The target is a mean nearest-neighbour distance of 2.4609 Å, within 0.0400 Å, among 13 crystals that contain hafnium. The mean nearest-neighbour distance is obtained for one candidate at a time from PBE calculations in CP2K 2026.2.

The mean atomic mass of each candidate is already known and is listed below.

<table>
<tr><th>candidate</th><th>mean atomic mass (u)</th></tr>
<tr><td>Hf6Sn2B (P-62m)</td><td>146.57</td></tr>
<tr><td>LuMg6Hf (P-6m2)</td><td>62.41</td></tr>
<tr><td>HfNb4C2N3 (R3m)</td><td>61.62</td></tr>
<tr><td>HfTaN2 (P-6m2)</td><td>96.86</td></tr>
<tr><td>Ba2Hf2Te3Se3 (P-6m2)</td><td>125.14</td></tr>
<tr><td>HfRuSb (half-Heusler)</td><td>133.77</td></tr>
<tr><td>HfTiN (Cmmm)</td><td>80.12</td></tr>
<tr><td>Hf3Si3N8 (Pm)</td><td>52.27</td></tr>
<tr><td>HfTi3O8 (P2)</td><td>37.51</td></tr>
<tr><td>Hf2Si3Ge5 (R3m)</td><td>80.44</td></tr>
<tr><td>Hf2Ti3N5 (Immm)</td><td>57.06</td></tr>
<tr><td>HfTiZn2Cu4Se8 (C2)</td><td>77.69</td></tr>
<tr><td>HfS2 (P4_2/nmc)</td><td>80.87</td></tr>
</table>

Among crystals that contain hafnium, a higher mean atomic mass has mostly gone with a larger mean nearest-neighbour distance in earlier results, and the search makes use of this. A first calculation for HfNb4C2N3 yields 2.2218 Å. With the value too low, HfS2 is chosen next for its higher mean atomic mass of 80.87 u. Its result is 2.5197 Å. A straight line through the last two results puts the target at a mean atomic mass of about 77.07 u. Of the remaining candidates, HfTiZn2Cu4Se8 comes nearest (77.69 u), and it gives 2.4614 Å. The result matches the target of 2.4609 Å, so this is the crystal that was looked for.